Which of the films that contain magnesium has the wanted ionisation energy?

This search goes through 13 films that contain magnesium, calculating one ionisation energy at a time with PBEsol in the unnamed code, until one comes within 0.06 eV of 5.95 eV.

From earlier calculations, the candidates have the following values of band gap.

\begin{tabular}{lrrr}
\hline
candidate & crystal structure & film & band gap (eV) \\
\hline
MgTaNbO6(001) & P-42\_1m & 9.2 Å & 1.8 \\
MgZnCd2S4(11-20) & P3m1 & 4.0 Å & 2.8 \\
MgZnO2(010) & Pmc2\_1 & 22.4 Å & 1.6 \\
Mg2Zn2SeS3(11-20) & P3m1 & 5.9 Å & 2.6 \\
Mg5Se2S3(010) & Cm & 8.2 Å & 3.0 \\
Mg2CdSeS2(100) & Cmc2\_1 & 18.5 Å & 2.4 \\
MgTiO3(11-20) & R3c & 5.1 Å & 3.4 \\
Mg5Zn10Te9Se6(100) & – & 11 Å, Se at the surface & 1.6 \\
Mg2AlAgS4(100) & I-42m & 14.2 Å & 1.6 \\
MgCdHg3S5(100) & Imm2 & 6.2 Å & 0.9 \\
MgZn3O4(010) & Cm & 4.9 Å & 1.9 \\
Mg3ZnO4(110) & – & 12 Å, Zn at the surface & 1.3 \\
Mg3Cd2O5(010) & Immm & 8.9 Å & 1.6 \\
\hline
\end{tabular}

Earlier results for films that contain magnesium show that those with a larger band gap mostly have a higher ionisation energy. We use this to guide the choice of the next candidate. First, we calculate Mg5Se2S3(010). The result is 6.31 eV. The value lies above the target. We therefore choose a crystal with a smaller band gap, namely Mg2Zn2SeS3(11-20) (2.6 eV), which gives 5.93 eV. This crystal is the one we were looking for, so the search ends after two runs.